The aim is to find the share of Cl replaced by I at which ZrHfP2Cl2 (single layer) has a mean nearest-neighbour distance of 2.5848 Å (within 0.0060 Å), using MACE-MPA-0+D3(BJ) calculations carried out with MACE. Runs are restricted to 0, 25, 50, 75 and 100 %.

Starting at 75 %, the calculation yields 2.6545 Å. Because the value is too high and one point alone gives no direction, the next run is placed at 25 %. It yields 2.5954 Å.

A further step in the same direction, to 0 %, gives 2.5664 Å. Between the adjacent settings 0 % and 25 % the results enclose 2.5848 Å without either lying within the tolerance. A linear estimate between them gives about 16 %. The closest of the computed results is 2.5954 Å, obtained for 25 %.

The table below collects every run from the preceding text, in the order of execution.

\begin{tabular}{lr}
\hline
share replaced (\%) & mean nearest-neighbour distance (Å) \\
\hline
75 & 2.6545 \\
25 & 2.5954 \\
0 & 2.5664 \\
\hline
\end{tabular}